### Search among crystals that contain nickel for a given maximum atomic spin moment

Which of 16 crystals that contain nickel has a maximum atomic spin moment of 0.851 μB, within 0.100 μB? We calculate the maximum atomic spin moment for one candidate at a time with r2SCAN in GPAW. The crystal structures were relaxed with PBEsol before these calculations.

Earlier calculations give the density of states near the Fermi level of every candidate. The values are listed below.

| candidate | structure | DOS within 0.2 eV of the Fermi level (states/eV per atom) |
|---|---|---|
| Ni2Pt | I4/mmm | 1.17 |
| FeNi3 | Cu3Au type | 0.56 |
| NiCu | P4/nmm | 0.77 |
| Ni2Au | I4/mmm | 0.94 |
| Co2NiRu | P3m1 | 1.03 |
| AlCoNiRu | F-43m | 0.68 |
| MnFe2Ni3 | Pmmm | 0.60 |
| FeCoNi2 | Heusler | 0.88 |
| AlNiRhRu | F-43m | 0.51 |
| CoNiB | Ima2 | 0.70 |
| FeNiPdPt | P4/mmm | 0.57 |
| FeNiB | Ima2 | 0.54 |
| FeNi | P4/mmm | 0.55 |
| MnCoNiGe | F-43m | 0.38 |
| Ni2Pd | I4/mmm | 1.19 |
| NiPt2 | fluorite | 0.68 |

The search relies on a rule for crystals that contain nickel. From earlier results, those with a higher density of states near the Fermi level mostly show a smaller maximum atomic spin moment.

Candidate 1 is FeCoNi2, with a result of 3.002 μB. This is too high. So a crystal with a higher density of states near the Fermi level is next: Ni2Pt, with 1.17 states/eV per atom. It gives 0.883 μB. This is the crystal the search looked for.